For BP (zinc blende), which pressure gives a minimum direct gap of 3.48 eV, within 0.01 eV? Each run is a PBE calculation in GPAW 26.7.0. Before these calculations, the structures were relaxed with PBEsol. The calculations can be done at 0, 5, 10 and 20 GPa and at no other setting.

The search begins at 20 GPa, with a result of 3.63 eV. The first run used a setting at one end of the range. Its result was too high. Only settings on one side remain. The next run uses 10 GPa and gives 3.55 eV. From the last two runs, a straight line puts the target at about 1.3 GPa. At 0 GPa the value is 3.48 eV. That meets the tolerance, and the search stops after three runs.